The search looks among 10 crystals of four elements for one with a maximum zone-centre phonon frequency without LO shift of 656 cm⁻¹ ± 20 cm⁻¹. Candidates are calculated one by one with PET-OMat-S in UPET 0.3.1.

Earlier calculations already provide the bulk modulus for each candidate. These values are:

| candidate | structure | bulk modulus (GPa) |
|---|---|---|
| Zr2VCN2 | P3m1 | 241.0 |
| YAlGa2N4 | P-42m | 146.6 |
| CoIrRuSi6 | I4mm | 161.9 |
| Ti3NbSi2Ge2 | Pmmm | 127.1 |
| VZnCu2S4 | I-4 | 76.9 |
| Ti4MoCN4 | R3m | 272.7 |
| TaNb2CN2 | P3m1 | 304.7 |
| Ti2NbAl12Mo | P4/mmm | 113.7 |
| Ga2In2SbAs3 | Pm | 49.0 |
| Ac4CuHgGe2 | R-3m | 48.7 |

Among crystals of four elements, a higher bulk modulus has mostly gone with a higher maximum zone-centre phonon frequency without LO shift in earlier results, and the search uses this as a guide.

1. Candidate 1, Ac4CuHgGe2, yields 120 cm⁻¹.
2. Too low. Next is Ti4MoCN4, whose bulk modulus is higher at 272.7 GPa. Result: 657 cm⁻¹.

This value matches the target of 656 cm⁻¹ within the tolerance, so the search ends with this crystal.